rev-vdW-DF2 calculations in Quantum ESPRESSO 7.5 are used to find at which biaxial strain in the (0001) plane the effective hole mass of PtSnS4 (P3m1) equals 1.30 mₑ, within 0.02 mₑ. The accessible settings are limited to -3, -2, -1 and 0 %, and no intermediate values can be run.

At -1 %, the first run gives 1.15 mₑ.

Too low so far. With only one run the direction is unknown, so -3 % is tried next and gives 1.41 mₑ.

Drawing a straight line through the last two results points to about -2.2 %. At -2 %, the nearest setting available, the result is 1.31 mₑ.

That result lies within the tolerance, so the search stops here after three runs.